Question: what biaxial strain in the (001) plane gives GaCuSe2 (I-42d) a mean nearest-neighbour distance of 2.452 Å, within 0.001 Å? The runs below use PBE as implemented in the unnamed plane-wave code. I can run calculations only at the following settings: 0, +0.5, +1 and +1.5 %.

At 0 %, the result is 2.440 Å. My current result is too low, and stretching a crystal usually moves its atoms apart. I therefore chose +0.5 % and obtained 2.444 Å. From a straight line through the last two points, the target lies at roughly +1.50 %. I use +1.5 % and get 2.453 Å. That is within the tolerance, so the search ends here.